The mean nearest-neighbour distance of RbCl (rock salt) should come to 3.2270 Å, within 0.0040 Å. I searched for the pressure that does this, using r2SCAN in VASP 6.6.1. The calculations can only be done at 0, 0.5, 1 and 1.5 GPa, so those are the values to pick from.

I started at 0 GPa. That gave 3.3055 Å. So far the value is too high. Since pressure usually brings the atoms closer together, the next setting should be 0.5 GPa. It gives 3.2753 Å.

Drawing a straight line through the last two points gives about 1.30 GPa. The closest I could run was 1.5 GPa, which gave 3.2256 Å. This lies within the tolerance of the target. The search took three runs.